### Screening crystals of space group R-3m that contain nitrogen for a target isotopically pure lattice thermal conductivity at 300 K

Among 12 crystals of space group R-3m that contain nitrogen, we look for an isotopically pure lattice thermal conductivity at 300 K of 22 W/(m K), allowing 2 W/(m K). Candidates are calculated one after another with PET-MAD-S 1.6 in UPET. Earlier calculations give the Debye temperature of each candidate, listed below.

```
candidate  elastic Debye temperature (K)
ZnSiN2                               721
Al4GaN5                             1005
Zr3Ge3N8                             531
Ge5SnN8                              721
SiGe5N8                              835
GaAlN2                               866
Sc3GaN4                              764
ZnGeN2                               590
MgGeN2                               825
Y2ScInN4                             576
HfGe5N8                              681
Si3Ge3N8                             993
```

We are guided by a trend from earlier results for crystals of space group R-3m that contain nitrogen: a higher Debye temperature mostly comes with a higher isotopically pure lattice thermal conductivity at 300 K.

The first candidate is Si3Ge3N8, with an isotopically pure lattice thermal conductivity at 300 K of 50 W/(m K). To bring the value down, the search moves to a lower Debye temperature and takes ZnSiN2 (721 K), which gives 11 W/(m K). A linear estimate from the last two points suggests a Debye temperature near 798 K. Of those left, MgGeN2, at 825 K, comes closest and yields 22 W/(m K). With this result the crystal meets the target of 22 W/(m K), and we stop after three runs.